A target net spin moment per atom among crystals that contain palladium

We searched 13 crystals that contain palladium for a net spin moment per atom of 0.57 μB within 0.04 μB, calculating one candidate at a time with PW91 in SIESTA. All crystal structures had been relaxed with PBEsol before these calculations.

Below are the densities of states near the Fermi level of the candidates, as found in earlier calculations.

```
candidate           DOS within 0.2 eV of the Fermi level (states/eV per atom)
Fe2Co3Pd3 (R-3m)                                                        0.959
Fe2PdPt (Pmmm)                                                          0.639
MnPdTe2 (P-3m1)                                                         0.470
FePd3 (Cu3Au type)                                                      0.721
NiPd (R-3m)                                                             1.537
Co3Pd (Pmmm)                                                            0.989
MnFeNiPd (P4mm)                                                         0.647
Fe2CoNi4Pd (Pmmm)                                                       0.601
Ni3Pd (Cmmm)                                                            1.612
CoNi6Pd (P4/mmm)                                                        1.312
FeCoNiPd (Pmmm)                                                         0.716
CoPdPt (P3m1)                                                           1.038
Co6Pd (C2/m)                                                            1.018
```

For crystals that contain palladium, earlier results mostly pair a higher density of states near the Fermi level with a smaller net spin moment per atom, and this guides the search.

Starting with CoPdPt, the net spin moment per atom comes out as 0.85 μB.

Above the target, hence CoNi6Pd next, whose density of states near the Fermi level of 1.312 states/eV per atom is higher. Result: 0.74 μB.

Too high. Next is NiPd, with the higher density of states near the Fermi level of 1.537 states/eV per atom, giving 0.54 μB.

That is within tolerance. This crystal is the one looked for, and the search ends.